The minimum direct gap of GaIn3Se4 (P3m1) is to be brought to 0.22 eV, with a tolerance of 0.01 eV, by varying the strain along [1-100] under uniaxial stress. All values are obtained from PBE+D3(BJ) calculations in VASP 6.6.1. Calculations can be carried out at the following settings only: -0.75, 0, +0.75 and +1.5 %.

The search is begun at -0.75 %, where 0.37 eV is found. The value from the first run, made at a limiting setting, is too high. The search is thus confined to one side, and 0 % is tried next, giving 0.32 eV.

From a linear estimate based on the last two results, the target should be reached near +1.50 %. The run is therefore made at +1.5 %, the closest setting available, and 0.22 eV is obtained. This is within the tolerance, and the search is ended.

All runs described above are listed below in the order in which they were carried out.

| strain (%) | minimum direct gap (eV) |
|---|---|
| -0.75 | 0.37 |
| 0 | 0.32 |
| 1.5 | 0.22 |